The task is to find the biaxial strain in the (001) plane at which Si3Ge3Sn2 (Pm) has a density of 4.27 g/cm³, within 0.02 g/cm³. The calculations are carried out with PBE in VASP 6.6.1. Calculations can only be run at the following settings: -2.4, -1.2, 0, +1.2 and +2.4 %.

Starting at 0 %, we obtain 4.42 g/cm³. The current value is too high, and stretching a crystal usually lowers its density. This points towards +2.4 %, where the result is 4.26 g/cm³.

As this falls within the tolerance, we stop the search, having made two runs in total. For exactly 4.27 g/cm³, interpolation between the runs gives about +2.25 %.